Using LDA in VASP 6.6.1, the minimum direct gap of 12 crystals that contain mercury is calculated one candidate at a time until one lies within 0.04 eV of 1.48 eV. The formation energy of each candidate, known from earlier calculations, is listed below.

```
candidate            formation energy (eV/atom)
HfHg2Se4 (I-4)                          −0.4899
MgHgTe2 (R3m)                           −0.4799
HgPbSe2 (P3m1)                          −0.1905
MgHgSe2 (P-4m2)                         −0.7033
MgCd2HgTe4 (Pm)                         −0.4185
Mg3Cd4HgTe8 (Pm)                        −0.5037
Mg2Hg2Te2SeS (Pmm2)                     −0.6095
Zn5Hg3S8 (Pm)                           −0.6235
BeCd3Hg3S7 (R3m)                        −0.4942
Mg4CdHgO6 (P2/m)                        −2.3107
Be2Cd2HgTe5 (R3m)                       −0.2236
Mg3Cd4HgS8 (Pm)                         −0.9366
```

The choice is guided by earlier results for crystals that contain mercury, in which a higher formation energy mostly coincides with a smaller minimum direct gap.

Starting with HgPbSe2, the result is 0.54 eV.

Below the target, the search moves to a lower formation energy and takes MgHgSe2 (−0.7033 eV/atom). This gives 0.55 eV.

The value is too low, so we turn to Mg4CdHgO6, whose formation energy is lower at −2.3107 eV/atom. Its result is 1.49 eV.

This crystal meets the target of 1.48 eV within the tolerance, and the search stops.